Among 14 crystals that contain tellurium, I looked for one with a degree of spin polarisation near the Fermi level of 12.5 %, within 3.0 %, calculating the degree of spin polarisation near the Fermi level with PBE in CP2K 2026.2 for one candidate at a time. Before these calculations, the structures were relaxed with rev-vdW-DF2.

Each candidate's mean atomic mass, known in advance, is given below:

| candidate | mean atomic mass (u) |
|---|---|
| Cr2TeBr2O (Pmm2) | 67.90 |
| VSnTe3Se (P3m1) | 105.24 |
| HfVTe4 (P2/m) | 123.31 |
| FeTe2 (CdI2 type) | 103.68 |
| CrPtTe4 (P2/m) | 126.25 |
| Cr2TeI2O (Pmm2) | 83.57 |
| VWTe2Se2 (P3m1) | 107.99 |
| Cr2PtTe4Se2 (P3m1) | 107.49 |
| VTe2 (P6_3/mmc) | 102.05 |
| TiReTe4 (P-6m2) | 124.08 |
| Cr2TeCl2O (Pmm2) | 53.08 |
| VWTe2S2 (P-6m2) | 92.35 |
| TaCrTe4 (P-6m2) | 123.89 |
| VWTe3Se (P3m1) | 116.09 |

Earlier results for crystals that contain tellurium show that those with a higher mean atomic mass mostly have a lower degree of spin polarisation near the Fermi level. I used this to guide the choice of candidates. I began with VWTe3Se, whose degree of spin polarisation near the Fermi level came out as 39.9 %. That is too high, so I took a crystal with a higher mean atomic mass next: CrPtTe4, with a mean atomic mass of 126.25 u. It gave 12.9 %. This crystal is therefore the one sought, found after two runs.